# Adjusting the biaxial strain in the (001) plane until Al2Ni9Pd (P4/mmm) has the wanted maximum atomic spin moment

The question is at which biaxial strain in the (001) plane the maximum atomic spin moment of Al2Ni9Pd (P4/mmm) reaches 0.43 μB, within 0.01 μB. I answer it with PBE calculations in VASP 6.6.1. Keep in mind that the setup allows -3, -2, -1 and 0 % and nothing else.

The first result, at 0 %, is 0.50 μB. The first run was made at an extreme of the available settings, and the value obtained was too high. Only the settings on one side therefore remain, and −2 % is taken next. It gives 0.43 μB. That is within the tolerance, and the search stops here.